Which of 10 crystals of two elements reaches a minimum direct gap of 2.44 eV, within 0.20 eV? We compute candidates one by one using LDA in ABINIT. The structures come from an earlier relaxation with rev-vdW-DF2, a different method from the one used here.

Each candidate comes with a known mean atomic mass, as follows:

```
candidate  structure  mean atomic mass (u)
BN              Fmm2                    12
BN         rock salt                    12
GeC         P6_3/mmc                    42
PbBr2           R-3m                   122
GeH2        P4_32_12                    25
BN             P-6m2                    12
GaN         P6_3/mmc                    42
BN          wurtzite                    12
PbSe        P6_3/mmc                   143
BP             P-6m2                    21
```

Earlier results for crystals of two elements show that those with a higher mean atomic mass mostly have a smaller minimum direct gap. This guides the choice of candidates.

The calculation for BN (wurtzite), our first pick, gives 8.19 eV.

Too high. We pick PbBr2 with a higher mean atomic mass of 122 u and obtain 2.32 eV.

This crystal fits 2.44 eV, so the search closes after two runs.